**Finding a match for a specified maximum zone-centre phonon frequency without LO shift among crystals of space group R3m**

We searched among 10 crystals of space group R3m for one with a maximum zone-centre phonon frequency without LO shift of 176.6 cm⁻¹, within 20.0 cm⁻¹, calculating the maximum zone-centre phonon frequency without LO shift with MACE-MPA-0 in MACE for one candidate at a time. The table below lists the volume per atom of each candidate, as known from earlier calculations.

<table>
<tr><th>candidate</th><th>volume per atom (Å³)</th></tr>
<tr><td>SiGe7Sn2</td><td>25.27</td></tr>
<tr><td>GaAlP2</td><td>20.83</td></tr>
<tr><td>GeSnC3</td><td>12.67</td></tr>
<tr><td>Zr3Sn2Pb5O15</td><td>14.96</td></tr>
<tr><td>AgInTe2</td><td>35.19</td></tr>
<tr><td>Ga3Sb4As7</td><td>29.91</td></tr>
<tr><td>AlGa3Sb2As2</td><td>26.78</td></tr>
<tr><td>Si2Sn3</td><td>28.77</td></tr>
<tr><td>Co2NiPt</td><td>12.53</td></tr>
<tr><td>CaTi2PbO6</td><td>12.48</td></tr>
</table>

Earlier results for crystals of space group R3m link a larger volume per atom to a lower maximum zone-centre phonon frequency without LO shift in most cases, and this tendency served as a guide in choosing among them.

For the first candidate, SiGe7Sn2, we obtain a maximum zone-centre phonon frequency without LO shift of 336.4 cm⁻¹. This is above the target, so we turned to a crystal with a larger volume per atom, namely Ga3Sb4As7 (29.91 Å³), which gives 255.8 cm⁻¹. A straight line through the last two results puts the target at a volume per atom of about 34.47 Å³. Of those left, AgInTe2 comes nearest (35.19 Å³), and it gives 172.5 cm⁻¹. For AgInTe2, we obtain 172.5 cm⁻¹, which meets the target, so no further candidates were calculated beyond the three runs already made.